Search over shear strain between [100] and [001] for a target mean nearest-neighbour distance of FeNi3 (Pmmn)

The aim is a mean nearest-neighbour distance of 2.4607 Å for FeNi3 (Pmmn), within 0.0030 Å, and the shear strain between [100] and [001] needed for it is determined by calculation (MACE-MPA-0, MACE). The choice of setting is confined to 0, +1.5, +3 and +4.5 %, as runs cannot be performed anywhere else.

A first run was made at 0 %, giving 2.4933 Å. Since the first run, at an extreme setting, gave a value that was too high, the settings on one side only are left. The next run is made with +1.5 %, giving 2.4830 Å. A straight line through the last two runs reaches the target at about +4.7 %. The nearest available setting, +4.5 %, was run next and gave 2.4513 Å. A linear estimate from the last two runs places the target near +3.6 %. The closest available setting is +3 %, where 2.4667 Å was obtained. The target of 2.4607 Å lies between the results for +3 % and +4.5 %, which are neighbouring settings, but neither result is within the tolerance. The closest result, 2.4667 Å, is obtained with +3 %. A straight line between the two results reaches the target at about +3.6 %.

The table below lists every run described above, in chronological order.

| strain (%) | mean nearest-neighbour distance (Å) |
|---|---|
| 0 | 2.4933 |
| 1.5 | 2.4830 |
| 4.5 | 2.4513 |
| 3 | 2.4667 |